Among 12 crystals of space group C2/m, I looked for one with a band gap of 3.7 eV to within 0.1 eV, running PBE in SIESTA 5.4.2 on one candidate after the other. Before these calculations, the structures had been relaxed with PBEsol. Here is the mean atomic mass for all candidates, which was known beforehand.

| candidate | mean atomic mass (u) |
|---|---|
| LiNbO3 | 30 |
| Si3GeO8 | 24 |
| BaMoP2O8 | 35 |
| YInBN3 | 43 |
| Sc3Ga2N5 | 34 |
| CoPt2Rh | 138 |
| In2Si2O7 | 36 |
| Si3CO8 | 19 |
| Sc2Si2O7 | 23 |
| ZnAl4SnO8 | 30 |
| Ta8Nb2C5 | 113 |
| SrLaPd4As4 | 95 |

The choice follows a trend seen in earlier results for crystals of space group C2/m: those with a higher mean atomic mass mostly have a smaller band gap. The search begins with BaMoP2O8, which gives 0.0 eV. The last result lies below the target. Going to a lower mean atomic mass, the choice is Sc2Si2O7 with 23 u, giving 4.4 eV. A straight line through the last two results puts the target at a mean atomic mass of about 25 u. Of the remaining candidates, Si3GeO8 comes closest with 24 u, and it gives 3.7 eV. Si3GeO8 meets the target of 3.7 eV with 3.7 eV, after three runs.